Selection among crystals of three elements by formation energy

To identify which of 12 crystals of three elements has a formation energy of -0.5724 eV/atom within 0.0900 eV/atom, we compute the formation energy of individual candidates sequentially with PBE in SIESTA 5.4.2.

For each candidate, the volume per atom has been determined in earlier calculations. These values are collected below.

```json
[
  {"candidate": "Mg3ZnO4", "structure": "Pm-3m", "volume per atom (Å³)": 9.90},
  {"candidate": "MgSiN2", "structure": "P3m1", "volume per atom (Å³)": 11.24},
  {"candidate": "Mg3HgS4", "structure": "Cm", "volume per atom (Å³)": 24.38},
  {"candidate": "ZnIn2Se4", "structure": "I-42m", "volume per atom (Å³)": 28.68},
  {"candidate": "Mg2ZnAu3", "structure": "R-3m", "volume per atom (Å³)": 18.77},
  {"candidate": "Si6GePb3", "structure": "R3m", "volume per atom (Å³)": 27.12},
  {"candidate": "ZrCo2Si2", "structure": "I4/mmm", "volume per atom (Å³)": 13.61},
  {"candidate": "Sc5InN6", "structure": "C2/m", "volume per atom (Å³)": 11.83},
  {"candidate": "Ga2Cd3O6", "structure": "R3m", "volume per atom (Å³)": 13.87},
  {"candidate": "LaFe2Si2", "structure": "I4/mmm", "volume per atom (Å³)": 16.33},
  {"candidate": "Na3HfF8", "structure": "Cmcm", "volume per atom (Å³)": 15.78},
  {"candidate": "CuPb2S3", "structure": "P-6", "volume per atom (Å³)": 29.82}
]
```

The choice of the next candidate is informed by earlier results for crystals of three elements, in which the formation energy tends to be higher where the volume per atom is larger.

Calculation of the formation energy of CuPb2S3, the first candidate, gives -0.2173 eV/atom. The value lies above the target. The next candidate, Si6GePb3, has a smaller volume per atom of 27.12 Å³ and gives 0.3599 eV/atom. The result for Si6GePb3 moved away from the target, contrary to the rule of thumb, indicating that the volume per atom is not the only factor. The search continues. With the result too high, Mg2ZnAu3 is selected for its smaller volume per atom (18.77 Å³). Its calculated value is -0.3638 eV/atom. Drawing a straight line through the last two points, the target corresponds to a volume per atom near 16.36 Å³. Of those left, LaFe2Si2 is closest at 16.33 Å³, and its result is -0.5458 eV/atom. With this result, the desired crystal has been found after four runs in total.